**Adjusting the density of VPt3 (Cu3Au type) by varying the biaxial strain in the (111) plane**

To determine the biaxial strain in the (111) plane at which VPt3 (Cu3Au type) attains a density of 17.702 g/cm³, within 0.020 g/cm³, a series of PBE calculations was carried out in VASP. Calculations are available only at -1.5, -1, -0.5 and 0 %, so the search is confined to these settings.

A first run at 0 % produces 17.580 g/cm³. Because stretching a crystal usually lowers its density, a result that is too low points to the side of the range where −1 % lies, and the run at that setting gave 17.807 g/cm³.

A straight line through the last two results reaches the target at about −0.54 %. The nearest available setting is −0.5 %, which gives 17.693 g/cm³. That result falls within the tolerance, which brought the search to an end.